The task is to find, among 17 crystals of three elements, one with a bulk modulus of 81 GPa, to within 8 GPa. Each candidate is calculated separately with PET-OMAD-S in UPET.

Values of the mean nearest-neighbour distance for all candidates, known from earlier calculations, are given here.

```
candidate              mean nearest-neighbour distance (Å)
TiAl2Cu (R3m)                                         2.66
TaNb2P3 (I4/mmm)                                      2.46
MgSiAs2 (Pna2_1)                                      2.41
InTlN2 (Cm)                                           2.18
Si3Ge2Sn (P3m1)                                       2.43
La2AsP (P4/mmm)                                       3.04
Cs2SnI6 (Fm-3m)                                       3.14
Ta5NbN6 (Pmm2)                                        2.21
ScInAu2 (Heusler)                                     2.89
Si8Ge3Sn (C2)                                         2.39
WMoSi4 (Pmmn)                                         2.59
Cs3I2Br (C2/m)                                        3.76
TaCu3Se4 (P-43m)                                      2.43
Y3Sc4N7 (C2/m)                                        2.27
CuAg3I4 (P-43m)                                       2.67
HfPdPb (half-Heusler)                                 2.76
Zr3AlN (Cmcm)                                         2.37
```

Within crystals of three elements, the bulk modulus has mostly been lower where the mean nearest-neighbour distance is larger, according to earlier results. This rule, limited to crystals of three elements, steers the choice of candidates. For HfPdPb, the first candidate, the calculated bulk modulus is 112 GPa. Because this is too high, we try ScInAu2, which has a larger mean nearest-neighbour distance (2.89 Å), and obtain 110 GPa. That is too high, so the next candidate has a larger mean nearest-neighbour distance: La2AsP, with 3.04 Å. It gives 76 GPa. This crystal meets the target of 81 GPa, and the search stops after three runs.